I search 13 crystals that contain mercury for an effective electron mass of 0.140 mₑ, within 0.020 mₑ, calculating each candidate in turn with r2SCAN in VASP 6.6.1.

Earlier calculations provide the band gap for all candidates, as follows.

```
candidate       structure  band gap (eV)
MgCd2HgSe4             Cm          1.009
Zn2Cd3HgTe6            Cm          0.820
Na2HgSe2           I4/mmm          1.418
Zn2Hg2PbS5           Imm2          1.266
Zn2Cd2HgTe5            Cm          0.893
ZnBe5Cd3Hg3S12       P31m          1.203
Ag2HgSiTe3O            Cm          0.538
Cd3Hg3SeS5           P3m1          0.344
Cd5HgS6              P3m1          1.047
Zn5HgSe6               Pm          1.125
Hg2PbTe2Se           Imm2          0.591
CaHgF4             P4/mmm          2.997
MgHgS2               R-3m          1.874
```

I choose the next candidate using a trend seen earlier for crystals that contain mercury: where the band gap is larger, the effective electron mass is mostly larger as well.

1. First I calculate MgCd2HgSe4 and get 0.105 mₑ.
2. Below the target. A crystal with a larger band gap comes next, ZnBe5Cd3Hg3S12 with 1.203 eV, giving 0.209 mₑ.
3. Drawing a straight line through the last two points, I expect the target near a band gap of 1.074 eV. I take Cd5HgS6, at 1.047 eV the nearest one left, and get 0.130 mₑ.

That matches the target of 0.140 mₑ within the tolerance, and I stop after three runs.